# Identifying a crystal with a specified formation energy among crystals of space group R3m

The aim was to find which of 8 crystals of space group R3m has a formation energy of 0.24 eV/atom, within 0.04 eV/atom. Candidates were calculated one after another using PW91 in SIESTA 5.4.2. Previous calculations give the volume per atom of all candidates. They are summarised in the table that follows.

| candidate | volume per atom (Å³) |
|---|---|
| Si2Sn2Pb | 31.29 |
| CdZnS2 | 23.25 |
| Ga7Sb4P3 | 26.40 |
| Mg5Zn3O8 | 9.91 |
| Mg5Zn3S8 | 17.78 |
| Mg5Zn3Se8 | 20.66 |
| Al4Ga3As2P5 | 22.00 |
| ZnGeN2 | 12.10 |

The search is guided by a trend seen in earlier results for crystals of space group R3m. In these, a larger volume per atom is mostly accompanied by a higher formation energy.

1. The first calculation, for Mg5Zn3Se8, gave −0.95 eV/atom.
2. The value was too low. The next candidate, Si2Sn2Pb, has a larger volume per atom of 31.29 Å³, and it gave 0.24 eV/atom.

It is therefore the crystal that was looked for. The search required two runs.